# Search over pressure for a target mean nearest-neighbour distance of NbN (WC type)

Which pressure gives NbN (WC type) a mean nearest-neighbour distance of 2.202 Å, within 0.001 Å? Runs with r2SCAN in GPAW settle it. You can run the calculation at 0, 3, 6, 9 and 12 GPa, but at no other setting.

At 0 GPa, the first result is 2.228 Å.
The value so far is too high. Since pressure usually brings the atoms closer together, the next setting is 6 GPa, which gives 2.215 Å.
A straight line through the last two runs reaches the target near 12.0 GPa. The nearest available setting is 12 GPa, which gives 2.203 Å.
That meets the target 2.202 Å within the tolerance. Search complete after three runs.